We look for the thickness of a film with (110) faces at which ZnSe (zinc blende) has a band gap of 3.349 eV, within 0.020 eV. All runs use GLLB-SC in GPAW 26.7.0. Before these calculations, all structures had been relaxed with PBEsol. The available settings are limited to 6, 8, 10 and 12 Å.

Starting at 12 Å gives 3.049 eV. Result of the first run: too low, at the end of the range of settings. The search therefore continues on the one remaining side, with 8 Å, which gives 3.358 eV. This is close enough to the target, and the search ends after two runs.